The exercise asked at which share of Ge replaced by C the bulk modulus of Ge (diamond) reached 172.74 GPa, within 20.00 GPa. Calculations with PET-OMAD-S in UPET were used to answer it. Calculations were limited to the settings 0, 37.5, 50, 87.5 and 100 %.

A first run was made at 37.5 %. It gave 132.11 GPa. The value was too low. Since one run could not tell us the direction, we tried 50 % next and obtained 177.34 GPa. The result was close enough to 172.74 GPa, within the tolerance, and the search stopped here.